# Finding a given minimum direct gap within crystals that contain tellurium

Among 16 crystals that contain tellurium, one with a minimum direct gap of 5.26 eV, within 0.09 eV, is sought. Each candidate gets a separate HSE06@PBE calculation in GPAW. The geometries used here were relaxed with PBE+D3(BJ) in an earlier step.

Known mean atomic masses of the candidates:

```
candidate            mean atomic mass (u)
TeF4 (P2_12_12_1)                      41
Mo2TeSe3 (Pmc2_1)                      93
Ga5In3TeSe7 (Cm)                       86
Sb3AsTe4Se2 (Pm)                      111
Mo2TeS3 (Pmn2_1)                       69
SbAsTe2S (R3m)                         97
Al8Te3Se3S2 (Pm)                       56
Ga3Te2Se (C2/m)                        91
Mo4TeSeS6 (Pm)                         65
Bi4Te3S3 (Cm)                         131
BiSbTe3 (P2/m)                        143
WMoTeSe3 (P2/m)                       107
W2Te3Se (P-3m1)                       138
Na4SrTe2F2 (P4/mmm)                    53
InSbTeSe2 (R3m)                       104
SnTeSeO8 (P3m1)                        41
```

For crystals that contain tellurium, earlier results show mean atomic mass and minimum direct gap mostly moving in opposite directions. A higher mean atomic mass therefore points to a smaller minimum direct gap. Candidate one is Mo2TeSe3, at 1.33 eV. The value falls short of the target, which points to a lower mean atomic mass. TeF4, with 41 u, gives 5.23 eV. The search ends here. This crystal meets the target of 5.26 eV.